Which of the crystals that contain carbon has the wanted density

I search 9 crystals that contain carbon for a density of 3.938 g/cm³, within 0.200 g/cm³. Each candidate gets its own PET-OMat-S calculation in UPET. The mean atomic mass is known for all candidates, as listed below.

| candidate | mean atomic mass (u) |
|---|---|
| Si5Pb3C4 (P3m1) | 68 |
| Fe5NiC2 (C2) | 45 |
| Al8BC5 (R-3m) | 20 |
| Si3Ge3SnC (R3m) | 54 |
| Si5SnC6 (Cm) | 28 |
| Ge3C (P-3m1) | 57 |
| HfCrC (P3m1) | 81 |
| HfNb2CrC4 (R3m) | 58 |
| HfV2SiC2 (P3m1) | 55 |

Earlier results for crystals that contain carbon show that those with a higher mean atomic mass mostly have a higher density, and I use that to guide the choice.

The first candidate is Fe5NiC2, with a density of 7.531 g/cm³.

The value is too high. Next is Al8BC5, with a lower mean atomic mass of 20 u, and it gives 2.838 g/cm³.

The linear estimate from the last two results points to a mean atomic mass of about 26 u. Si5SnC6 is nearest among those left, with 28 u, and comes out at 4.038 g/cm³.

It falls within the tolerance, so this crystal is the one, found after three runs.